# Finding the strain along [1-100] under uniaxial stress that gives Ti3GeC2 (P6_3/mmc) a target mean nearest-neighbour distance

Search over strain along [1-100] under uniaxial stress for Ti3GeC2 (P6_3/mmc), target mean nearest-neighbour distance 2.1733 Å within 0.0010 Å, using PET-OMAD-S in UPET 0.3.1. Runs are possible only at -3, -2, -1 and 0 %.

The first setting, −2 %, gives 2.1810 Å. Stretching a crystal usually moves its atoms apart. With the value too high, this points to −3 %, which gives 2.1728 Å. The target of 2.1733 Å is met within tolerance, so the search stops here.